The question considered is which pressure brings the mean nearest-neighbour distance of Ni5Ge3 (C2/c) to 2.3532 Å, with a tolerance of 0.0030 Å. It is answered by PET-OMAD-S calculations in UPET. Calculations are available only at the following settings: 0, 5, 10, 15 and 20 GPa.

The first run, at 0 GPa, gives 2.3639 Å. As pressure usually brings the atoms closer together, and the value obtained so far was too high, the search continued with 5 GPa. The result was 2.3467 Å. The closest result, 2.3467 Å, was obtained with 5 GPa, but it is not within the tolerance. Neither is the result of the neighbouring setting. The two settings, 0 GPa and 5 GPa, give values on either side of 2.3532 Å, and a linear estimate places the target at approximately 3.1 GPa.